Among 14 crystals of four elements, we look for one with a density of 4.710 g/cm³, within 0.100 g/cm³, calculating the density with PBE+D3(BJ) in VASP 6.6.1 for one candidate at a time.

The table below gives the mean atomic mass of each candidate, which is known beforehand.

```json
[
  {"candidate": "Ta2PN2F (Pc)", "mean atomic mass (u)": 73.3},
  {"candidate": "W2Sn2Se7S (Pm)", "mean atomic mass (u)": 99.2},
  {"candidate": "GaInBAs3 (P6_3mc)", "mean atomic mass (u)": 70.0},
  {"candidate": "In4TeSeS2 (Cm)", "mean atomic mass (u)": 91.2},
  {"candidate": "NbVW2S8 (Pmm2)", "mean atomic mass (u)": 64.0},
  {"candidate": "Hf3TiSe5S3 (P3m1)", "mean atomic mass (u)": 89.5},
  {"candidate": "Ga2In2TeSe3 (P3m1)", "mean atomic mass (u)": 91.7},
  {"candidate": "K4PbTeC (R3m)", "mean atomic mass (u)": 71.9},
  {"candidate": "VInP2Cl2 (P-6m2)", "mean atomic mass (u)": 49.8},
  {"candidate": "NbSbP2Br2 (P-6m2)", "mean atomic mass (u)": 72.7},
  {"candidate": "Zr2MoSnS8 (P3m1)", "mean atomic mass (u)": 54.5},
  {"candidate": "VAlSe2O2 (P-6m2)", "mean atomic mass (u)": 44.6},
  {"candidate": "HfTiN2Cl2 (P2_1/m)", "mean atomic mass (u)": 54.2},
  {"candidate": "Ti2As3P2Br3 (Cm)", "mean atomic mass (u)": 62.2}
]
```

For crystals of four elements, earlier results indicate that the density is mostly higher where the mean atomic mass is higher. We rely on this when choosing candidates. The search starts with Ga2In2TeSe3, which gives 5.359 g/cm³. Being above the target, this calls for a candidate with a lower mean atomic mass. Hf3TiSe5S3, at 89.5 u, gives 6.659 g/cm³. The result for Hf3TiSe5S3 moved away from the target, against the rule of thumb, so the mean atomic mass is not all that matters here. We continue the search. Since the value is too high, the next candidate should have a lower mean atomic mass. We chose NbVW2S8, with 64.0 u, and found 6.074 g/cm³. The value lies above the target, so we move to VInP2Cl2, whose lower mean atomic mass of 49.8 u should help. It gives 3.830 g/cm³. Drawing a straight line through the last two points, we expect the target at a mean atomic mass of roughly 55.4 u. Zr2MoSnS8, at 54.5 u, is the nearest of those remaining and gives 4.386 g/cm³. Since the value is too low, the next candidate should have a higher mean atomic mass. We chose Ti2As3P2Br3, with 62.2 u, and found 4.722 g/cm³. This is close enough to 4.710 g/cm³ to satisfy the tolerance, and we take this crystal as the result.